Among 12 crystals that contain rhenium, a crystal with a minimum direct gap of 3.6 eV is sought, with a tolerance of 0.1 eV. Each candidate is calculated in turn, using PBE in VASP. Earlier calculations give the volume per atom of every candidate. These values are collected in the table below.

| candidate | volume per atom (Å³) |
|---|---|
| NaReS4 (I4_1/amd) | 29.15 |
| AgReS4 (I4_1/amd) | 26.68 |
| Ba2NaReO6 (Fm-3m) | 14.75 |
| AgReO4 (I4_1/a) | 14.96 |
| CsReSe4 (I4_1/amd) | 40.87 |
| BaCaRe2H18 (P-3m1) | 9.41 |
| NaReO4 (I4_1/a) | 14.98 |
| CsReO4 (I4_1/amd) | 23.23 |
| AgReS4 (Fd-3m) | 26.67 |
| Ba2LiReO6 (Fm-3m) | 13.74 |
| TlReS4 (I4_1/amd) | 31.53 |
| CsReS4 (I4_1/amd) | 36.54 |

The choice of candidates rests on earlier results for crystals that contain rhenium. In these, the minimum direct gap is mostly smaller where the volume per atom is larger. The first candidate, Ba2LiReO6, gives 1.9 eV. A result that is too low calls for a smaller volume per atom. The candidate BaCaRe2H18 has 9.41 Å³. It yields 3.6 eV. This value is within the tolerance. The search thus ends after two runs with this crystal.